Screening crystals that contain aluminium for a target effective electron mass

Which of 8 crystals that contain aluminium has an effective electron mass of 0.32 mₑ, within 0.01 mₑ? The candidates were calculated one at a time with SCAN in GPAW 26.7.0 to answer this. Each structure entered these calculations after a prior relaxation with PBE.

For each candidate, the band gap is already known from previous calculations and is shown below.

| candidate | band gap (eV) |
|---|---|
| AlGa2SbP2 (I-4m2) | 0.664 |
| AlGa2AsP2 (P3m1) | 1.465 |
| Al2Ga4As3P3 (Cm) | 1.312 |
| Al2Ga4Sb3P3 (Cm) | 0.343 |
| Al2Ga4Sb2AsP3 (Cm) | 0.619 |
| CaAl2Ga2O7 (P-1) | 3.718 |
| Ga3AlAs4 (Pm) | 0.674 |
| Al2AsP (R3m) | 1.718 |

Among crystals that contain aluminium, a larger band gap has mostly gone along with a larger effective electron mass in earlier results, which served as a guide in this search.

The first calculation, for CaAl2Ga2O7, gives an effective electron mass of 0.41 mₑ.

Since the result lies above the target, the next candidate has a smaller band gap. It is Al2AsP, at 1.718 eV, and it gives 0.32 mₑ.

This crystal meets the target within the tolerance and ends the search.